## Biaxial strain in the (111) plane as a control on the density of Ni3Si (Cu3Au type)

The task is to find the biaxial strain in the (111) plane at which the density of Ni3Si (Cu3Au type) reaches 8.05 g/cm³, within 0.02 g/cm³, using PBEsol calculations in VASP. The available settings were limited to 0, +1.2, +2.4 and +3.6 %.

Starting at 0 %, the calculation gives 8.18 g/cm³.

The value so far is too high. Since stretching a crystal usually lowers its density, the next setting is +1.2 %, which gives 8.05 g/cm³. That result lies close enough to 8.05 g/cm³, so no further run is needed.